The aim is a band gap of 0.95 eV for GaSb (zinc blende), within 0.03 eV, and the thickness of a film with (110) faces needed for it is determined by calculation (PBE, GPAW). The runs are limited to 4.4, 8.8, 13.2 and 17.6 Å, and no other settings can be calculated.

A first run was made at 13.2 Å, giving 0.42 eV. The result is too low. Since one run does not show which way to go, a second run was made at 4.4 Å, giving 0.94 eV. The value is accepted, since it falls within the tolerance of the target. The search ends after two runs.